At which pressure does the effective electron mass of K2TeCl6 (Fm-3m) come to 0.496 mₑ, to within 0.006 mₑ? This question is addressed through r2SCAN calculations carried out in the unnamed plane-wave code. The available settings are limited to 0, 1, 2 and 4 GPa, and calculations at intermediate values are not possible.

The initial run was made at 0 GPa and produced 0.558 mₑ. The first run used the setting at one end of the range, and its value came out too high. That leaves only the settings on one side, so 2 GPa is tried next. It gives 0.477 mₑ. The target is bracketed by the runs at 0 GPa and 2 GPa. An intermediate setting, 1 GPa, gives 0.509 mₑ. Although the target of 0.496 mₑ lies between the results of the neighbouring settings 1 GPa and 2 GPa, neither result is within the tolerance, and the search concludes here. The closest is 1 GPa, with 0.509 mₑ. A linear estimate between the two results puts the target near 1.4 GPa.